At which shear strain between [0001] and [11-20] does the maximum zone-centre phonon frequency without LO shift of B6As (R-3m) reach 1025.0 cm⁻¹, within 1.0 cm⁻¹? Calculations with PBEsol in Quantum ESPRESSO answer this. Only the settings 0, +0.75, +1.5 and +2.25 % are available for calculation.

We start at 0 % and obtain 1016.5 cm⁻¹. The search starts at an extreme setting, and the value there is too low. That leaves only one direction to go. Setting +0.75 % comes next and yields 1021.1 cm⁻¹. A straight line through the last two runs reaches the target at about +1.39 %. The nearest available setting is +1.5 %, and it gives 1027.1 cm⁻¹. The search ends without a match. Settings +0.75 % and +1.5 % sit next to each other and their results enclose the target of 1025.0 cm⁻¹, but each falls outside the tolerance. The best available is +1.5 %, giving 1027.1 cm⁻¹. Interpolating linearly between the two puts the target at roughly +1.24 %.